Sought is a crystal among 12 crystals of 5 elements whose volume per atom is 25.1 Å³ (within 0.5 Å³). Candidates are calculated one after the other with PBEsol, using VASP 6.6.1.

The table below gives the known mean atomic mass of every candidate.

| candidate | mean atomic mass (u) |
|---|---|
| KLaHfSnO6 (F-43m) | 57 |
| In4Cu4TeSe3S4 (P1) | 75 |
| HfCd2Cu4SnS8 (Amm2) | 65 |
| LaYSc3BiO9 (Cm) | 48 |
| ZrHfSiSnSe8 (Pmmm) | 87 |
| CsRbInAgF6 (F-43m) | 56 |
| BaSrZrHfO6 (P4mm) | 59 |
| Al3Ga2InP5N (Cm) | 42 |
| ScTaVAlO8 (I-4) | 36 |
| AlGa3In2As5P (Cm) | 73 |
| Mg2Ge2Te3Se2S (Cm) | 77 |
| MnCu4HgGe2Te8 (Amm2) | 105 |

Earlier results for crystals of 5 elements show that those with a higher mean atomic mass mostly have a larger volume per atom. This was used to guide the choice of candidates. For CsRbInAgF6, the first candidate, a volume per atom of 18.0 Å³ is calculated. The result is below the target. Mg2Ge2Te3Se2S, whose mean atomic mass is higher (77 u), is calculated next, and 25.3 Å³ is obtained. Since the result lies within the tolerance of the target, the search among the crystals is ended here, after two runs.